### A target change in volume per atom among lead-doped crystals

Among 13 lead-doped crystals, we seek one with a change in volume per atom of 1.1 % within 0.2 %. The calculations use SevenNet-l3i5+D3(BJ) as implemented in SevenNet 0.13.0, one candidate at a time.

The table gives the distance to the site's neighbours of the candidates, taken from earlier calculations.

```
candidate    crystal structure                                                              defect  mean distance to neighbours (Å)
GaCo3SnS2                 R-3m                                          Pb-doped, cell of 28 atoms                             2.82
Al5As3P2                   R3m                                          Pb-doped, cell of 30 atoms                             2.68
Sb2TeSe2                  R-3m                                          Pb-doped, cell of 35 atoms                             3.09
ZrCoBi            half-Heusler                                          Pb-doped, cell of 24 atoms                             2.69
ScInN2                    P3m1                                          Pb-doped, cell of 36 atoms                             2.26
Al2AsP                     R3m  Pb-doped, −1% biaxial strain in the (0001) plane, cell of 28 atoms                             2.66
GaIn3Te2Se2               P3m1                                          Pb-doped, cell of 32 atoms                             2.89
Al2Ru                     Fddd                                          Pb-doped, cell of 48 atoms                             2.73
Ga3InSe2S2                P3m1                                          Pb-doped, cell of 32 atoms                             2.74
Sb2Te2Se                   R3m                                          Pb-doped, cell of 35 atoms                             3.10
GaInSe2                  P-6m2                                          Pb-doped, cell of 32 atoms                             2.79
Ga3InSe4                  P3m1                                          Pb-doped, cell of 32 atoms                             2.77
LiCoO2                    R-3m  Pb-doped, +2% biaxial strain in the (0001) plane, cell of 52 atoms                             2.17
```

Among lead-doped crystals, those with a larger distance to the site's neighbours mostly have a smaller change in volume per atom, according to earlier results. The search uses this trend.

Pb-doped Al5As3P2 is calculated first. The result is 2.5 %. This exceeds the target. The next candidate has a larger distance to the site's neighbours. We choose Pb-doped GaIn3Te2Se2, with 2.89 Å, which yields 1.0 %. With this result inside the tolerance, the search identifies this crystal and stops.